Calculations with GFN1-xTB in tblite determine the shear strain between [100] and [001] at which the mean nearest-neighbour distance of Al2GaAs2P (Imm2) comes to 2.3853 Å, within 0.0007 Å. Calculations are available only at 0, +2.25, +4.5 and +6.75 %.

The search begins at 0 %, giving 2.3945 Å. Since the first run, at an extreme setting, came out too high, only the settings on one side remain. Setting +2.25 % follows and gives 2.3896 Å. A straight line through the last two runs reaches the target at about +4.2 %. The nearest available setting, +4.5 %, gives 2.3850 Å. The result is within the tolerance, so the search stops here, after three runs.